The question here is which biaxial strain in the (010) plane sets the volume per atom of GeSn (Imm2) to 28.75 Å³, within 0.03 Å³, and we answer it with GFN1-xTB calculations in tblite. Only the settings -1, 0, +1 and +2 % are open to calculation.

The search begins at 0 %, where the result is 28.54 Å³.

The current result is too low. It is known that stretching a crystal usually gives it more volume. The search accordingly steps to +1 %, where the value becomes 28.74 Å³.

This is close enough to the target of 28.75 Å³, which ends the search after two runs.